### Which biaxial strain in the (0001) plane gives the wanted band gap for CaZnCdSb2 (P3m1)

At which biaxial strain in the (0001) plane does the band gap of CaZnCdSb2 (P3m1) equal 0.322 eV, within 0.020 eV? Calculations with rSCAN in VASP 6.6.1 settle it. The crystal structures were relaxed beforehand with PBEsol. Settings are fixed in advance. They are -2, -1, 0 and +2 %, and runs are possible at these only.

First run: at +2 %, the value is 0.000 eV.

The first run used the setting at one end of the range. Its value was too low. Only settings on one side remain. The next run uses -1 %. It gives 0.441 eV.

A linear estimate from the last two runs points to about -0.2 %. The closest setting that can be used is 0 %. The result there is 0.310 eV.

The result meets the target of 0.322 eV within the tolerance. The search stops after three runs.